**Finding the biaxial strain in the (0001) plane at which Si3N4 (P31c) reaches a target mean nearest-neighbour distance**

At what biaxial strain in the (0001) plane is the mean nearest-neighbour distance of Si3N4 (P31c) 1.70 Å, to within 0.01 Å? We find out with PET-OMAD-S+D3(BJ) calculations in UPET 0.3.1. Runs are possible only at -3, -1.5, 0, +1.5 and +3 %.

A run at 0 % opens the search with 1.73 Å.
With the value too high, the search turns to −3 %, because stretching a crystal usually moves its atoms apart. The run gives 1.70 Å.
This meets the target of 1.70 Å within the tolerance, and the search stops.